Which of 9 crystals of three elements has a Fermi velocity of 1.79 ×10⁵ m/s, within 0.20 ×10⁵ m/s? Candidates are calculated one at a time with PBE using VASP. The mean atomic masses of all candidates are known in advance. They are shown below.

| candidate | mean atomic mass (u) |
|---|---|
| AlAgAu (R3m) | 110.6 |
| CoNiPd (P3m1) | 74.7 |
| NaDyS2 (R-3m) | 62.4 |
| Mn2FeCo (F-43m) | 56.2 |
| TaNbSi (P3m1) | 100.6 |
| In2NiSn (P4/mmm) | 101.8 |
| TiGa2Ag (I-4m2) | 73.8 |
| MnCoSb (half-Heusler) | 78.5 |
| Ni2CN (P4/mmm) | 35.9 |

Among crystals of three elements, a higher mean atomic mass usually goes with a higher Fermi velocity. The search uses this to pick the next candidate. The first crystal tried is TiGa2Ag, with a Fermi velocity of 3.98 ×10⁵ m/s. The result is above the target. The next candidate should have a lower mean atomic mass. That is Mn2FeCo, at 56.2 u, which gives 1.85 ×10⁵ m/s. This crystal reaches 1.79 ×10⁵ m/s within the tolerance. The search stops here.